### Finding the biaxial strain in the (001) plane at which GeO2 (rutile) reaches a target minimum direct gap

The exercise asked at which biaxial strain in the (001) plane the minimum direct gap of GeO2 (rutile) reached 1.48 eV, within 0.01 eV. Calculations with PBEsol in GPAW were used to answer it. Calculations were limited to the settings -1.6, -0.8, 0, +0.8 and +1.6 %.

At +1.6 %, the first calculation gave 1.20 eV. With the first run at the end of the available range and its result too low, every remaining candidate lay on one side. We took 0 % next and obtained 1.32 eV.

The linear estimate from the last two runs was about -2.13 %. The closest setting available was -1.6 %, and it gave 1.48 eV. With 1.48 eV at -1.6 %, the target of 1.48 eV was met after three runs.